We look for the biaxial strain in the (001) plane at which ZrTiSi3Ge (C2) has a volume per atom of 16.38 Å³, within 0.05 Å³. The runs use SevenNet-0 in SevenNet. Admissible settings: -2, -1, 0, +1 and +2 %. No intermediate values can be computed.

At 0 %, the first run yields 15.86 Å³. The last result is too low, and stretching a crystal usually gives it more volume. Accordingly, +1 % is tried next. It yields 16.10 Å³.

A straight line through the last two runs reaches the target at about +2.2 %. The nearest available setting is +2 %, which gives 16.35 Å³. The deviation from the target 16.38 Å³ is within the tolerance. The search ends here.